## Adjustment of biaxial strain in the (0001) plane to meet a volume per atom specification for NiSe2 (CdI2 type)

This memo reports a search for the biaxial strain in the (0001) plane at which NiSe2 (CdI2 type) has a volume per atom of 19.24 Å³, to within 0.04 Å³. All runs use rVV10 in the unnamed plane-wave code. Only the following settings can be checked: -2.4, -1.2, 0, +1.2 and +2.4 %.

At 0 %, the starting point, the result is 19.03 Å³.

The value so far is too low. Since stretching a crystal usually gives it more volume, the next run moves to +2.4 %, which gives 19.41 Å³.

From the last two points, a linear estimate places the target at about +1.3 %. The run at +1.2 %, the closest setting, returns 19.22 Å³.

Since this is within tolerance, the search ends after three runs.